We have 10 crystals of space group P4/mmm and want one whose effective electron mass is 0.55 mₑ, give or take 0.01 mₑ. We calculate the effective electron mass for one candidate after another with PBEsol in VASP 6.6.1. The structures we start from come out of an earlier relaxation with r2SCAN, not with the method used here. Here is the band gap for each candidate, taken from earlier calculations.

```json
[
  {"candidate": "CsLiZnF4", "band gap (eV)": 3.9},
  {"candidate": "Ba4Sn5PbO15", "band gap (eV)": 0.9},
  {"candidate": "SrHfAl2O6", "band gap (eV)": 2.1},
  {"candidate": "Ba2HfPbO6", "band gap (eV)": 0.5},
  {"candidate": "La2YAl3O9", "band gap (eV)": 3.2},
  {"candidate": "CaHfAl2O6", "band gap (eV)": 2.1},
  {"candidate": "Ba4CaSn5O15", "band gap (eV)": 0.8},
  {"candidate": "HfAl2PbO6", "band gap (eV)": 2.1},
  {"candidate": "MgHfAl2O6", "band gap (eV)": 2.2},
  {"candidate": "HfAl2SnO6", "band gap (eV)": 1.5}
]
```

Here the band gap helps us. For crystals of space group P4/mmm, earlier results show that a larger band gap mostly means a larger effective electron mass, so we pick candidates accordingly. The first candidate is HfAl2SnO6, which gives 0.47 mₑ. That lands too low. We choose SrHfAl2O6, which has a larger band gap of 2.1 eV, and get 0.55 mₑ. Here we find it: this is the crystal we are after.